**Tuning the minimum direct gap of MgHgTe2 (I-42d) by thickness of a film with (110) faces**

The task is to find the thickness of a film with (110) faces that brings the minimum direct gap of MgHgTe2 (I-42d) to 1.449 eV within 0.020 eV. To this end, calculations were performed with LDA in CP2K 2026.2. The geometries were not relaxed in the present calculations. They had been relaxed earlier with HSE06. The available settings are limited to 6.8, 9.1, 11.4 and 13.7 Å, and calculations at intermediate values are not possible.

The initial run was made at 11.4 Å and produced 1.310 eV. This value is too low, and a single run does not show in which direction to proceed. A second run was therefore made at 6.8 Å, giving 1.528 eV.

The target is bracketed by the runs at 6.8 Å and 11.4 Å. An intermediate setting, 9.1 Å, gives 1.461 eV. The tolerance is met, and the search is accordingly closed.